Finding a target volume per atom among crystals that contain palladium

Among 13 crystals that contain palladium, which one has a volume per atom of 14.68 Å³, within 0.30 Å³? I find out with PBE calculations in VASP, one crystal at a time. I list the known mean atomic mass for each candidate here.

| candidate | structure | mean atomic mass (u) |
|---|---|---|
| Ni3PdSi6 | R-3m | 45.10 |
| InPd4Ge | P-6m2 | 102.19 |
| PdS | rock salt | 69.24 |
| TiPd3Si3Ge | Pm | 65.50 |
| PdGe | P2_13 | 89.53 |
| CoPdPbBi | Amm2 | 145.38 |
| NiPdH4S2O10 | P-1 | 21.85 |
| AlInPd | half-Heusler | 82.74 |
| TmFePd3C | Pnma | 92.67 |
| Zn2AgAuPd2 | P-6m2 | 108.07 |
| Pd4N | Pm-3m | 87.94 |
| Fe2Ni6Pd3Pt | Pmm2 | 81.52 |
| YPdBi | half-Heusler | 134.77 |

Among crystals that contain palladium, earlier results show that a higher mean atomic mass mostly comes with a larger volume per atom. So I use the mean atomic mass to decide which candidate to try.

Starting with PdS, I find 16.12 Å³. The result is above the target. I therefore choose TiPd3Si3Ge, with a lower mean atomic mass of 65.50 u, and get 15.48 Å³. Since the value is too high, I move to Ni3PdSi6, whose mean atomic mass is lower at 45.10 u. The result is 13.68 Å³. After three runs, I have not found the crystal I am looking for. The results so far and the rule that guided the search put its mean atomic mass between 45.10 u and 65.50 u, but none of the candidates I have not yet tried falls in that range. The closest result was for TiPd3Si3Ge, at 15.48 Å³.